### Finding a target elastic constant C12 among elemental crystals

Using CHGNet 0.3.0 in the chgnet package, we calculate the elastic constant C12 of 11 elemental crystals one by one until one reaches 112.66 GPa, within 8.00 GPa. Previous calculations provide the volume per atom of each candidate. They are listed in the table below.

```
candidate,structure,volume per atom (Å³)
Pt,fcc,15.72
In,bcc,28.14
Ac,fcc,45.45
Fe,bcc,11.54
W,bcc,16.16
La,fcc,37.73
Al,fcc,16.53
Co,fcc,10.76
V,bcc,13.45
Au,bcc,18.18
Al,hcp,16.62
```

Within elemental crystals, the elastic constant C12 has mostly been lower where the volume per atom is larger, according to earlier results. This rule, limited to elemental crystals, steers the choice of candidates.

First calculated is Ac, and the result is 23.53 GPa. Since the result lies below the target, we turn to a crystal with a smaller volume per atom. This is In, at 28.14 Å³, and it gives 38.43 GPa. The value is too low. A smaller volume per atom should help, so Al (hcp) (16.62 Å³) is next. Its result is 50.70 GPa. That is too low, so the next candidate has a smaller volume per atom: Co, with 10.76 Å³. It gives 108.28 GPa. This crystal meets the target of 112.66 GPa, and the search stops after four runs.